This example shows how to search for the biaxial strain in the (100) plane that brings the minimum direct gap of ZrO2 (Pca2_1) to 5.99 eV, within 0.01 eV. Each run is an HSE06@PBE calculation in GPAW. Before these calculations, the crystal structures were relaxed with a different method, PBE. Only the following settings are available for the runs: 0, +1, +2 and +3 %.

Our first calculation is at 0 %. The result is 6.02 eV.

Our first run sat at one end of the range of settings, and the value it gave was too high. The only way forward is towards the other end, so we try +2 % next and obtain 5.89 eV.

The target lies between the results at 0 % and +2 %, so we try +1 %, which lies between them. It gives 5.99 eV.

This is near enough to 5.99 eV, so we stop after three runs.